For In2TeS (Fmmm), we searched for the biaxial strain in the (001) plane that brings the density to 5.377 g/cm³, allowing a deviation of 0.007 g/cm³, using r2SCAN as implemented in GPAW 26.7.0. Runs are available at -1, -0.5, 0, +0.5 and +1 % and at no other settings.

Beginning at 0 %, we find 5.412 g/cm³.

The value so far is too high. Since stretching a crystal usually lowers its density, the next run moved to +1 %, which gave 5.344 g/cm³.

The linear estimate based on the last two runs is about +0.51 %. Running at +0.5 %, the nearest setting on offer, gives 5.377 g/cm³.

This is within the tolerance of the target value, so the search ends here after three runs.